Searching for a wanted band gap across sheets that contain iodine

Among 12 sheets that contain iodine, we look for one whose band gap comes to 2.04 eV, allowing 0.20 eV either way. We calculate the band gap with LDA in SIESTA 5.4.2, one crystal at a time.

The table below lists the mean nearest-neighbour distance of each candidate, known from earlier calculations.

```
candidate          form  mean nearest-neighbour distance (Å)
PbI2           4 layers                                3.199
NbWI2N2        2 layers                                2.296
ScPd5I2        2 layers                                2.713
Y2C2IBr        2 layers                                2.195
KI         single layer                                3.373
Cd2AsI     single layer                                2.645
BiSbI6     single layer                                3.022
GaCuI4         2 layers                                2.765
YIO            2 layers                                2.577
RbI        single layer                                3.520
YCI            2 layers                                2.234
MgIBr          3 layers                                2.753
```

Earlier calculations on sheets that contain iodine show a trend that guides our choice: crystals of this kind with a larger mean nearest-neighbour distance mostly have a larger band gap.

First we take NbWI2N2, for which the band gap is 0.00 eV. Too low. So the next pick has a larger mean nearest-neighbour distance. GaCuI4, with 2.765 Å, gives 0.00 eV. Since the value is too low, a crystal with a larger mean nearest-neighbour distance is chosen next. This is PbI2, with 3.199 Å, and it gives 2.14 eV. This falls within the tolerance, so the search is complete after three runs, and this crystal is our answer.